# Share of Te replaced by S needed to reach a target mean nearest-neighbour distance in Bi2Te3 (single layer)

At which share of Te replaced by S does the mean nearest-neighbour distance of Bi2Te3 (single layer) reach 2.913 Å, within 0.020 Å? This is answered here by calculations with PBE in VASP 6.6.1. The data set covers the settings 0, 33.3, 50, 83.3 and 100 % and no others.

At 0 %, the starting point, the result is 3.120 Å.

The search began at one boundary of the settings, where the value proved too high. Moving to the only side left, it tries 50 % and finds 2.876 Å.

The runs at 0 % and 50 % lie on either side of the target. At 33.3 %, between them, the value is 2.919 Å.

This is close enough to 2.913 Å to stop, after three runs in total.

Between the calculated points, an interpolation places exactly 2.913 Å at roughly 35.6 %.